Volume per atom needed for a given pressure in As (Pm-3m)

The question here is at which volume per atom the pressure of As (Pm-3m) reaches -6.5 GPa, within 0.7 GPa. It is answered with revPBE calculations in the unnamed plane-wave code. Calculations for this entry are available only at 19.092, 20.752, 21.582, 22.412, 23.243 and 27.605 Å³.

The search begins at 20.752 Å³, where the result is -0.3 GPa.
The value so far is too high, and since a smaller volume means a higher pressure, the next setting to try is 21.582 Å³, which gives -3.0 GPa.
Taking a straight line through the previous two runs, the target falls at about 22.66 Å³, and the closest setting that can be used, 22.412 Å³, produces -5.1 GPa.
By a linear estimate from the last two runs, the target should lie near 22.97 Å³. Using the closest available setting, 23.243 Å³, gives -6.9 GPa.
With this the result falls inside the tolerance, so no further runs are needed.